Finding the pressure that gives GaInSbP (P3m1) the wanted mean nearest-neighbour distance

Using PET-OMAD-S+D3(BJ) in UPET, we look for the pressure at which the mean nearest-neighbour distance of GaInSbP (P3m1) equals 2.4369 Å to within 0.0030 Å. Keep in mind that calculations are available only at 0, 1.5, 3 and 6 GPa, so the answer has to be one of these settings.

Starting at 0 GPa, we find 2.4545 Å. So far the result is too high. Recall that pressure usually brings the atoms closer together. Following that, we try 1.5 GPa next and obtain 2.4366 Å.

The result lies within the tolerance, and we are done. If we interpolate between the runs, we expect precisely 2.4369 Å at about 1.47 GPa.